Goal of this workflow: among 15 crystals that contain oxygen, find one whose band gap is within 0.10 eV of 1.89 eV. The candidates are calculated one at a time in VASP 6.6.1 at the PBE level. Each candidate's formation energy is known from previous calculations and is listed below.

| candidate | structure | formation energy (eV/atom) |
|---|---|---|
| BaSrAg4O4 | C2 | −1.158 |
| ZrC2O6 | C222 | −1.615 |
| Zr2Ge2TeO | P4mm | −0.987 |
| SiAs2O5 | Cmc2_1 | −1.703 |
| BaSrAs4O12 | P2/m | −1.753 |
| Zn4SiSnO8 | F-43m | −1.632 |
| La3YO6 | R-3 | −3.503 |
| MgZn2O3 | Cc | −1.840 |
| MnFeAs2O6 | R3m | −1.270 |
| ZrHfSi2O8 | P422 | −3.029 |
| Li2O3 | C2/m | −0.966 |
| Sr3HfTi2O9 | P4/mmm | −3.218 |
| YAl2InO6 | Imm2 | −2.746 |
| TaNbP2O10 | P4mm | −2.545 |
| HfZn4SnO8 | P2/m | −1.875 |

For crystals that contain oxygen, earlier calculations suggest that as formation energy rises, band gap tends to fall. The choice of the next candidate follows this trend. To begin, we calculate La3YO6 and obtain 3.87 eV. We need to come down, so we try HfZn4SnO8, whose formation energy of −1.875 eV/atom is higher. The calculation gives 1.56 eV. Since we fell short, the next choice is TaNbP2O10, with a lower formation energy of −2.545 eV/atom. Its result is 3.22 eV. This is where the search stops. Judging by the results and the guiding rule, a matching crystal would have a formation energy somewhere between −2.545 eV/atom and −1.875 eV/atom. Among the candidates not yet tried, none lies there. The closest result so far is 1.56 eV, for HfZn4SnO8.